To find the strain along [111] under uniaxial stress at which the density of Na2WO4 (spinel) comes to 5.154 g/cm³ within 0.007 g/cm³, we ran PBEsol calculations in VASP. The possible settings were -4.5, -3, -1.5 and 0 %, and runs were restricted to these.

We started at 0 %, which gave 5.141 g/cm³.

Because stretching a crystal usually lowers its density and the last result was too low, the next setting followed directly: -1.5 %. Its run gave 5.174 g/cm³.

Results for -1.5 % and 0 %, two neighbouring settings, enclosed the target of 5.154 g/cm³. Both lay outside the tolerance, so the search stopped without a match. Of the two, 0 % was closer with 5.141 g/cm³, and a linear estimate put the target at about -0.6 %.